# Tuning the mean nearest-neighbour distance of TiSi3C4 (P3m1) by pressure

Calculations with PBEsol, run in ABINIT, were set up to find the pressure at which the mean nearest-neighbour distance of TiSi3C4 (P3m1) reached 1.8993 Å, give or take 0.0006 Å. Only a fixed set of settings was available for the simulations: 0, 1.5, 3 and 4.5 GPa.

The initial run was made at 4.5 GPa and gave 1.8950 Å.

With the current value too low, the search drew on a basic fact: pressure usually brings the atoms closer together. Following it, the next run was made at 3 GPa and gave 1.8993 Å.

This result fell within the tolerance, so no further runs were needed. In all, the search took two runs.